### Search among crystals of space group P3m1 for a chosen volume per atom

Question: which of 11 crystals of space group P3m1 has a volume per atom of 21.23 Å³, within 0.60 Å³? Method: LDA in SIESTA 5.4.2, one candidate per run. The table below gives the known mean atomic mass of every candidate.

| candidate | mean atomic mass (u) |
|---|---|
| ScGaSb2 | 89.5 |
| Al2CuGeSe5 | 65.0 |
| CuAgI2 | 106.3 |
| GeSnPb2 | 151.4 |
| LiInS2 | 46.5 |
| MoSeS | 69.0 |
| YScInN3 | 48.5 |
| NbSiSnC | 62.9 |
| MgCdHgSe3 | 95.7 |
| AlGa2SbP2 | 58.4 |
| PdTeSe | 104.3 |

Earlier data on crystals of space group P3m1 link the mean atomic mass to the volume per atom. A higher mean atomic mass there mostly means a larger volume per atom. This directs the search.

1. The first candidate is GeSnPb2. Its volume per atom comes out at 34.05 Å³.
2. Above the target. The search turns to ScGaSb2, whose mean atomic mass is 89.5 u, a lower value. Its result is 31.14 Å³.
3. The result is above the target. The next candidate should have a lower mean atomic mass. LiInS2, at 46.5 u, gives 21.76 Å³.

This crystal is the match. The search took three runs.